Which of the crystals of three elements reaches the wanted mean nearest-neighbour distance

We searched 10 crystals of three elements for one with a mean nearest-neighbour distance of 1.9131 Å, to within 0.0300 Å. Candidates were calculated one after the other with MACE-MPA-0+D3(BJ) in MACE. The table below lists the mean atomic mass of each candidate, which is already known.

| candidate | mean atomic mass (u) |
|---|---|
| GaIn3Sb4 (P-43m) | 113 |
| Ga6As5N (P3m1) | 67 |
| Ga2AsN (Cm) | 57 |
| BaSrO4 (Cmmm) | 48 |
| NaAgO (I4/mmm) | 49 |
| CaMg2Bi2 (P-3m1) | 101 |
| W2SeS3 (P-6m2) | 90 |
| Ta2Zn2O7 (Fd-3m) | 55 |
| WMoS4 (R3m) | 68 |
| B4PN3 (P-43m) | 15 |

Earlier results for crystals of three elements show that those with a higher mean atomic mass mostly have a larger mean nearest-neighbour distance. We use this to guide the choice of candidates.

The first candidate is NaAgO, whose mean nearest-neighbour distance comes out as 2.1627 Å. Too high a value calls for a lower mean atomic mass. The next candidate is B4PN3, at 15 u, and it gives 1.6732 Å. The result falls short of the target, which points to a crystal with a higher mean atomic mass. For BaSrO4, with 48 u, the value is 1.8712 Å. After three runs, the search was stopped without a match. Read together with the selection rule, the computed values point to a mean atomic mass between 48 u and 49 u, but none of the remaining candidates lies in that range. Of all results, that of BaSrO4 came closest, at 1.8712 Å.